**Identifying a crystal with a target mean nearest-neighbour distance among crystals of space group Pmmm**

Which of 12 crystals of space group Pmmm has a mean nearest-neighbour distance of 2.089 Å, within 0.020 Å? We calculated the mean nearest-neighbour distance with MACE-MPA-0 in MACE, one candidate at a time. The candidates and their previously known mean atomic mass are as follows.

| candidate | mean atomic mass (u) |
|---|---|
| TaNbAl12Mo2 | 49.3 |
| MgZnCdSnO4 | 48.1 |
| Fe2Ni2PdPt3 | 115.1 |
| YScB4 | 29.5 |
| Ni7Cu4PdSn4 | 77.9 |
| Co3NiSi8 | 38.3 |
| Zr2HfSiO8 | 43.1 |
| AlCo2Pt | 85.0 |
| Ta8C3N5 | 97.1 |
| Hf2TiWO8 | 59.7 |
| Cd4TeSe2S | 95.9 |
| AgGeB4 | 37.3 |

Among crystals of space group Pmmm, a higher mean atomic mass has mostly been found together with a larger mean nearest-neighbour distance in earlier results, and the selection of candidates was guided accordingly.

The search started with Co3NiSi8, whose mean nearest-neighbour distance comes out as 2.319 Å. With the value above the target, the search moved to YScB4, a crystal with a lower mean atomic mass (29.5 u), which gives 2.075 Å. Thus YScB4, with a result of 2.075 Å, fulfils the target of 2.089 Å.